Target: a band gap of 1.32 eV for Mg3CdO4 (Pm-3m), within 0.01 eV. Variable: pressure. Method: revPBE in ABINIT. The crystal structures were relaxed beforehand with a different method, PBEsol. Only the following settings are available: 0, 1.5, 4.5 and 6 GPa.

A first calculation at 1.5 GPa yields 1.24 eV.

The result is below the target. To find the direction, a second run is made at 0 GPa. Result: 1.22 eV.

By a linear estimate the target lies near 7.5 GPa. The nearest setting available is 6 GPa. Result: 1.32 eV.

The tolerance is met. The search stops here.